Search among 9 crystals of space group P6_3/mmc for a maximum zone-centre phonon frequency without LO shift of 585.03 cm⁻¹, tolerance 20.00 cm⁻¹. Method: r2SCAN in VASP 6.6.1, one candidate per run. From earlier calculations, the mean nearest-neighbour distance of every candidate is known. It is listed below.

```
candidate	mean nearest-neighbour distance (Å)
CaAuAs	2.78
Au	2.89
Cu	2.53
Nb2SbC	2.40
Pt	2.76
Nb2PbC	2.42
BaMnO3	2.10
GaAgO2	2.02
SrIn2As2	2.81
```

Earlier results for crystals of space group P6_3/mmc show that a larger mean nearest-neighbour distance mostly goes with a lower maximum zone-centre phonon frequency without LO shift. This guides the choice.

We start with Au. Result: 135.07 cm⁻¹. Below target. Next candidate: Nb2SbC, whose mean nearest-neighbour distance is smaller at 2.40 Å. Result: 585.88 cm⁻¹. That matches the target of 585.03 cm⁻¹. This is the crystal sought.